Here we search for a volume per atom of 36.27 Å³, within 0.50 Å³, among 12 crystals of four elements. Candidates are calculated one at a time with PBE in VASP 6.6.1.

Each candidate comes with a known mean atomic mass, shown in this table.

```
candidate	structure	mean atomic mass (u)
Mg2BeSeO2	Pmmm	28
GaInPdSe2	P3m1	90
ZnCd3Se2S2	P6/mmm	78
Sc2GaBiO2	P-6m2	67
AgSn2SeI3	Amm2	115
GaIn3Sb2N2	Cmm2	86
GaInSeS4	Imma	56
GaInBN3	P1	40
Ta2SiI2O	P4mm	110
NaCNO	R3m	16
ZnCdSe4S2	Cmmm	70
CaBeBC	P3m1	18
```

For crystals of four elements, a higher mean atomic mass mostly goes with a larger volume per atom, according to earlier results. This helps us decide which candidate to try.

We start with ZnCd3Se2S2. Its volume per atom is 25.10 Å³.

Too low. Next is AgSn2SeI3, whose mean atomic mass is higher, at 115 u. Its result is 36.56 Å³.

This is within the tolerance, so this crystal is the one we were looking for.